One at a time, 17 gallium-doped crystals are examined with r2SCAN in the unnamed code to find a crystal whose maximum gap near the Fermi level comes to 3.51 eV, within 0.20 eV.

Earlier calculations provide the distance to the site's neighbours of each candidate, as listed below.

| candidate | crystal structure | defect | mean distance to neighbours (Å) |
|---|---|---|---|
| YScIn2N4 | R-3m | Ga-doped, cell of 32 atoms | 2.245 |
| ZnMoO4 | P2/c | Ga-doped, cell of 24 atoms | 2.012 |
| Zn2Cd2HgS5 | R3m | Ga-doped, cell of 40 atoms | 2.411 |
| MgZn5O6 | P3m1 | Ga-doped, cell of 36 atoms | 1.880 |
| ZnCdSeS | R3m | Ga-doped, cell of 32 atoms | 2.474 |
| Cd4Te3Se | Pm | Ga-doped, cell of 32 atoms | 2.704 |
| ZnCu2GeS4 | I-42m | Ga-doped, cell of 40 atoms | 2.285 |
| AgInTe2 | P-4m2 | Ga-doped, cell of 32 atoms | 2.666 |
| Ca2SnO4 | Pbam | Ga-doped, cell of 56 atoms | 2.061 |
| SiGe | R3m | Ga-doped, +0.5% biaxial strain in the (0001) plane, cell of 32 atoms | 2.406 |
| Pt2Bi2O7 | Fd-3m | Ga-doped, cell of 44 atoms | 2.015 |
| CaZnC2O6 | R-3 | Ga-doped, cell of 40 atoms | 1.809 |
| ZnAl2O4 | spinel | Ga-doped, cell of 56 atoms | 1.978 |
| MgSe | wurtzite | Ga-doped, cell of 48 atoms | 2.624 |
| ZnAg2GeSe4 | I-4 | Ga-doped, cell of 40 atoms | 2.413 |
| AgBC4N4 | P-43m | Ga-doped, cell of 40 atoms | 1.948 |
| AlN | wurtzite | Ga-doped, cell of 72 atoms | 1.942 |

Previous results for gallium-doped crystals reveal that the distance to the site's neighbours and the maximum gap near the Fermi level tend to move in opposite directions, those with a larger distance to the site's neighbours mostly having a smaller maximum gap near the Fermi level. This helps to narrow the search.

1. Calculated first, Ga-doped ZnCdSeS has a maximum gap near the Fermi level of 0.68 eV.
2. The result falls short of the target, and the search turns to a smaller distance to the site's neighbours. The choice is Ga-doped ZnAl2O4, at 1.978 Å, which yields 4.65 eV.
3. A linear estimate from the last two results gives a distance to the site's neighbours of about 2.120 Å. Ga-doped Ca2SnO4 is nearest among those left. Its distance to the site's neighbours is 2.061 Å, and it gives 3.48 eV.

This is the crystal the search was meant to find, and it took three runs to reach it.